The aim is a Debye temperature of 141.25 K for CsCl (CsCl type), within 1.00 K, by changing the share of Cl replaced by Br. Each setting was calculated with PBEsol, using VASP. Keep in mind that we can only run the calculations at 0, 33.3, 66.7 and 100 %, so the answer has to be one of those settings.

I started at 66.7 %, which gives 145.12 K. Too high so far. To see which way the value moves, a second run was made at 33.3 %, with the result 152.79 K. This took the result further from the target. The next run is therefore on the other side, at 100 %, giving 140.93 K. That is within the tolerance, so the search stops here.